### Which of the crystals that contain bismuth had the formation energy we wanted

The question was which of 16 crystals that contain bismuth had a formation energy of -1.177 eV/atom, within 0.090 eV/atom. We calculated the formation energy one candidate at a time, with PBEsol in GPAW. From earlier calculations we already had the mean nearest-neighbour distance of each candidate, listed below.

<table>
<tr><th>candidate</th><th>structure</th><th>mean nearest-neighbour distance (Å)</th></tr>
<tr><td>Bi2O3</td><td>R-3c</td><td>2.2586</td></tr>
<tr><td>V6BiSb3</td><td>R3m</td><td>2.6614</td></tr>
<tr><td>Bi3Se2S</td><td>P-3m1</td><td>2.9663</td></tr>
<tr><td>Sr2AlBiO6</td><td>P4/mmm</td><td>2.1076</td></tr>
<tr><td>KBi2</td><td>cubic Laves</td><td>3.5285</td></tr>
<tr><td>AgBi2S3Cl</td><td>P2_1/m</td><td>2.6891</td></tr>
<tr><td>Ag3Au3Bi2</td><td>Pmm2</td><td>2.8758</td></tr>
<tr><td>Pb2BiAsO6</td><td>P4/mmm</td><td>2.1703</td></tr>
<tr><td>BaBiSe2Br</td><td>I4mm</td><td>3.0176</td></tr>
<tr><td>SnBi2Se4</td><td>I-4m2</td><td>2.9104</td></tr>
<tr><td>Ta3NbGe4Bi2Sb2</td><td>I4mm</td><td>2.7584</td></tr>
<tr><td>LiAg2Bi</td><td>Heusler</td><td>2.9463</td></tr>
<tr><td>K2BiSbF12</td><td>Cmmm</td><td>2.0348</td></tr>
<tr><td>BiVO4</td><td>I4_1/a</td><td>1.8425</td></tr>
<tr><td>InAgBi2</td><td>P-6m2</td><td>2.9549</td></tr>
<tr><td>NbBiO4</td><td>P-4m2</td><td>2.1174</td></tr>
</table>

The choice was guided by earlier results for crystals that contain bismuth, where those with a larger mean nearest-neighbour distance mostly also had a higher formation energy. We started with BiVO4, which gave -1.969 eV/atom. That was too low, so the next crystal had a larger mean nearest-neighbour distance. It was Bi2O3, with 2.2586 Å, and it gave -1.223 eV/atom. That matched the target of -1.177 eV/atom, and the search ended after two runs.